Among 9 crystals of space group Pm-3m that contain selenium, we look for one whose band gap equals 1.44 eV to within 0.10 eV. The band gap is calculated with LDA in Quantum ESPRESSO, one candidate after another. Each candidate's volume per atom is already available from earlier calculations, and the table below sets these values out.

| candidate | volume per atom (Å³) |
|---|---|
| Ba3PbSe4 | 32.7 |
| Mg4SeO3 | 12.1 |
| Se | 21.2 |
| BaPb3Se4 | 29.3 |
| Pb4SeS3 | 25.6 |
| Ca4Se3O | 22.0 |
| Pb4Se3S | 26.9 |
| Ca4SeO3 | 16.4 |
| Mg4Se3O | 17.4 |

Our choice is guided by earlier results for crystals of space group Pm-3m that contain selenium, in which a larger volume per atom mostly went along with a smaller band gap.

For the first candidate, Pb4Se3S, the band gap comes to 0.00 eV. As the last result is too low, we pick Mg4Se3O, whose volume per atom of 17.4 Å³ is smaller, and find 1.46 eV. The result lies close enough to the target of 1.44 eV, and this crystal is therefore the one sought.